Using BLYP in SIESTA 5.4.2, the lattice parameter c of ZnSiN2 (Pna2_1) is calculated at several values of the share of Zn replaced by Mg until it comes to 5.121 Å, within 0.001 Å. The available settings are 0, 25, 50, 75 and 100 %. Runs at other values are not possible.

Run 1 is at 75 %. It gives 5.103 Å. The result lies below the target. To find the direction, a second point is calculated at 50 %. It gives 5.110 Å. A linear estimate through the two latest runs points to about 11 %. Taking the nearest setting, 0 %, we obtain 5.121 Å. Since this lies within the tolerance, the setting is accepted and the search ends.